The question: at which strain along [001] under uniaxial stress does the band gap of SiO2 (C2/c) reach 5.46 eV, within 0.02 eV? Calculations with PBE in VASP answer it. Only the settings -3, -1.5, 0, +1.5 and +3 % are open to us.

We begin at +1.5 %. The result is 5.49 eV. Too high so far. We cannot yet tell which way to move. The second run, at 0 %, yields 5.59 eV. The value moved away from the target. We switch to the other side, at +3 %, which gives 5.41 eV. The target of 5.46 eV is bracketed by +1.5 % and +3 %. There is no setting between these two. Neither result is within the tolerance. We report +1.5 % as closest, with 5.49 eV. A straight line between the two results hits the target at roughly +2.1 %.